Target for WS2 (P6_3/mmc): a minimum direct gap of 2.168 eV, within 0.030 eV. I vary the biaxial strain in the (0001) plane and calculate each setting with LDA in Quantum ESPRESSO. The settings available to me are -2.4, -1.2, 0, +1.2 and +2.4 %, and no others.

First run at +1.2 %: 1.706 eV. The value is below the target, but one point is not enough to know which way to go. At 0 % I get 1.874 eV. From a straight line through the last two runs the target should lie at about −2.1 %. At −2.4 %, the closest I can use, I get 2.180 eV. That is inside the tolerance, and I need no further runs.